The study seeks the biaxial strain in the (001) plane at which RhRu5 (C2/m) has a volume per atom of 13.58 Å³, within 0.03 Å³. We run PBEsol in GPAW 26.7.0 to find it. Runs are available at 0, +0.8, +1.6 and +2.4 % and at no other setting.

At 0 %, the first calculation yields 13.39 Å³. It is known that stretching a crystal usually gives it more volume. As the present result is too low, the search continues with +0.8 % and finds 13.56 Å³. With this the search reaches 13.58 Å³ within the tolerance and stops.